The question here is at which biaxial strain in the (0001) plane the mean nearest-neighbour distance of ZnCd3S4 (P3m1) reaches 2.4271 Å, within 0.0020 Å, and we answer it with PET-OMAD-S calculations in UPET. Runs are only possible at the following settings: -2.4, -1.2, 0, +1.2 and +2.4 %.

A first run at 0 % comes out at 2.4460 Å.
Our current value is too high. Physics points the way here: stretching a crystal usually moves its atoms apart. Following that, we moved to -1.2 % and obtained 2.4367 Å.
A linear estimate based on the last two runs suggests about -2.4 %, so the next run is at -2.4 %, which comes out at 2.4282 Å.
That is close enough to the target of 2.4271 Å, and no further runs are needed.